**Looking through crystals that contain bromine for a target mean nearest-neighbour distance**

Here is how I searched the 10 crystals that contain bromine for one with a mean nearest-neighbour distance of 2.43 Å, to within 0.04 Å. Each mean nearest-neighbour distance was calculated separately with LDA in VASP. Below is a table of the candidates with their mean atomic mass, known in advance.

```json
[
  {"candidate": "Zn2AsBr", "structure": "P3m1", "mean atomic mass (u)": 71.40},
  {"candidate": "Cr2Cu6BrClO8", "structure": "P4mm", "mean atomic mass (u)": 40.48},
  {"candidate": "TiBrN", "structure": "Pmmn", "mean atomic mass (u)": 47.26},
  {"candidate": "Cs2ZrI5Br", "structure": "I4mm", "mean atomic mass (u)": 119.05},
  {"candidate": "SnH5CBr3N2", "structure": "Amm2", "mean atomic mass (u)": 33.62},
  {"candidate": "RbPbI2Br", "structure": "Pmmm", "mean atomic mass (u)": 125.27},
  {"candidate": "CsRbIn2Br3F3", "structure": "R3m", "mean atomic mass (u)": 74.47},
  {"candidate": "Mg2PbPBr3", "structure": "P4/mmm", "mean atomic mass (u)": 75.21},
  {"candidate": "Cs2Nb2I3Br3", "structure": "Amm2", "mean atomic mass (u)": 107.20},
  {"candidate": "Mg2PbBiBr3", "structure": "P4/mmm", "mean atomic mass (u)": 100.64}
]
```

In earlier results for crystals that contain bromine, the ones with a higher mean atomic mass mostly have a larger mean nearest-neighbour distance too, so I picked candidates with that in mind.

1. The first candidate was Mg2PbPBr3, with a mean nearest-neighbour distance of 2.81 Å.
2. Since the result was above the target, I moved to TiBrN, with a lower mean atomic mass of 47.26 u, and got 2.18 Å.
3. Since the result was below the target, I moved to Zn2AsBr, with a higher mean atomic mass of 71.40 u, and got 2.41 Å.

This is therefore the crystal the search was meant to find, reached after three runs.